The aim is to determine the pressure for which Na3BiSe3 (P2_13) attains a density of 4.863 g/cm³, within a tolerance of 0.020 g/cm³. The calculations are carried out in GPAW 26.7.0 with PBE. Calculations are available only at the following settings: 0, 0.5, 1 and 2 GPa.

The first run, at 0 GPa, gives 4.629 g/cm³. So far the result is too low. It is known that pressure raises the density. The search therefore moves to 1 GPa, which yields 4.852 g/cm³. This is close enough to the target of 4.863 g/cm³ to satisfy the tolerance. The search therefore ends, having required two runs.